The share of Sn replaced by Si at which Sn (diamond) attains a given volume per atom

At what share of Sn replaced by Si does the volume per atom of Sn (diamond) come to 21.6 Å³, within 0.6 Å³? This is settled by calculations with PET-OMAD-S in UPET. Calculations are available only at 0, 37.5, 50, 87.5 and 100 %.

A first calculation at 50 % gives 26.9 Å³.

With the value too high and only one run so far, a second run at 37.5 % is needed. It yields 28.7 Å³.

A linear estimate from the last two runs puts the target near 87 %. The closest setting available is 87.5 %, which gives 21.6 Å³.

This falls within the tolerance, which concludes the search.